Reaching a wanted lattice parameter c in BaCaSeO (P4/mmm): a scan of the pressure

Using PBE in VASP, we search for the pressure that gives BaCaSeO (P4/mmm) a lattice parameter c of 6.226 Å, within 0.010 Å. The choice is limited to 0, 1.5, 3 and 4.5 GPa, because runs were possible only at these settings.

The search begins at 0 GPa, and the result there is 6.389 Å.

Up to this point the value was too high. It is known that pressure usually shortens the lattice parameters, so the search moved to 1.5 GPa and obtained 6.299 Å.

A linear estimate from the last two runs puts the target at about 2.7 GPa, so the next run is at 3 GPa, the nearest setting available. It gives 6.225 Å.

This is within the tolerance, so the search ended after three runs.